## Dependence of the volume per atom of AlGaIn2O6 (R3) on the strain along [0001] under uniaxial stress

I looked for the strain along [0001] under uniaxial stress at which the volume per atom of AlGaIn2O6 (R3) reaches 11.105 Å³, within 0.010 Å³, by calculating it with PBE in VASP. Only 0, +1, +2 and +3 % can be used as settings.

Starting at 0 %, I obtain 11.039 Å³.

I found the value to be too low. As stretching a crystal usually gives it more volume, the next setting to try was +1 %, and it gave 11.109 Å³.

This is within the tolerance of the target, so I stopped the search here.